### A search among crystals that contain manganese for a given Fermi velocity

The search covers 10 crystals that contain manganese, with a Fermi velocity of 3.4 ×10⁵ m/s, within 0.1 ×10⁵ m/s, as the aim. One candidate at a time is calculated with revTPSS in VASP. The crystal structures had been relaxed beforehand with PBE. Already known for each candidate is the mean atomic mass, listed as follows.

```
candidate  structure  mean atomic mass (u)
MnCoNi          P3m1                 57.52
Mn2ZnAu       P4/mmm                 93.06
Mn2ZnCu       P4/mmm                 59.70
MnZn3          P-6m2                 62.77
Mn2ZnAg       P4/mmm                 70.78
Mn2TeS           R3m                 67.38
Mn2ZnCd       P4/mmm                 71.92
MnFe2      CdI2 type                 55.54
Mn2ZnPd       P4/mmm                 70.42
MnTe       NiAs type                 91.27
```

In crystals that contain manganese, as earlier results show, the Fermi velocity mostly rises with the mean atomic mass, being higher where the mean atomic mass is higher, and the choice follows this. Starting with Mn2TeS, the result is 1.9 ×10⁵ m/s. This result is too low, so a crystal with a higher mean atomic mass is taken next: MnTe, with a mean atomic mass of 91.27 u. It gives 4.5 ×10⁵ m/s. Since the result is too high, Mn2ZnCd is taken next, with its lower mean atomic mass of 71.92 u. It gives 3.4 ×10⁵ m/s. After three runs, Mn2ZnCd gives 3.4 ×10⁵ m/s and so meets the target.